Suppose we need a substitution energy of 9.364 eV, within 0.400 eV, and have 12 iridium-doped crystals to choose from. Using r2SCAN in the unnamed plane-wave code, we calculate the substitution energy of one candidate after another.

We start from the distance to the site's neighbours values of the candidates, which come from earlier calculations:

\begin{tabular}{lrrr}
\hline
candidate & crystal structure & defect & mean distance to neighbours (Å) \\
\hline
SnS2 & Fd-3m & Ir-doped, cell of 24 atoms & 2.3763 \\
CoSi2 & fluorite & Ir-doped, cell of 24 atoms & 2.4282 \\
Ti & hcp & Ir-doped, cell of 36 atoms & 2.8602 \\
SiO2 & P3\_221 & Ir-doped, cell of 27 atoms & 1.8937 \\
Al2Ru & Fddd & Ir-doped, cell of 48 atoms & 2.6584 \\
AlCo2Si2 & P-3m1 & Ir-doped, cell of 45 atoms & 2.5341 \\
TiPt3 & Cu3Au type & Ir-doped, cell of 32 atoms & 2.7519 \\
Ta2O5 & Cmmm & Ir-doped, cell of 28 atoms & 1.9526 \\
AlRu & CsCl type & Ir-doped, cell of 32 atoms & 2.5850 \\
Cu2ZnSnSe4 & I-4 & Ir-doped, cell of 40 atoms & 2.4055 \\
Zr2InPd2Sb & I-42d & Ir-doped, cell of 24 atoms & 2.7369 \\
NbAlCo2 & Heusler & Ir-doped, cell of 32 atoms & 2.6307 \\
\hline
\end{tabular}

For iridium-doped crystals, earlier results suggest that the substitution energy is mostly lower when the distance to the site's neighbours is larger. We let this guide the search.

The calculation for Ir-doped NbAlCo2, the first candidate, gives -0.691 eV.

Since the value is too low, the next candidate has a smaller distance to the site's neighbours: Ir-doped SiO2 with 1.8937 Å, giving 10.240 eV.

The last two results give a linear estimate of about 1.9528 Å for the distance to the site's neighbours. Of the remaining crystals, Ir-doped Ta2O5, at 1.9526 Å, is nearest, and it gives 9.097 eV.

This crystal meets the target within the tolerance, and the search ends after three runs.